At which pressure does the mean nearest-neighbour distance of BaO (rock salt) reach 2.730 Å, within 0.004 Å? This was determined with rigid-ion Morse calculations in LAMMPS. Runs are restricted to 0, 1.5, 3 and 6 GPa.

At 0 GPa, the initial value is 2.751 Å.

The value obtained so far is too high. Since pressure usually brings the atoms closer together, the next run uses 1.5 GPa, which gives 2.728 Å.

With this value inside the tolerance, the search is complete.

By interpolation, the setting that gives exactly 2.730 Å is close to 1.37 GPa.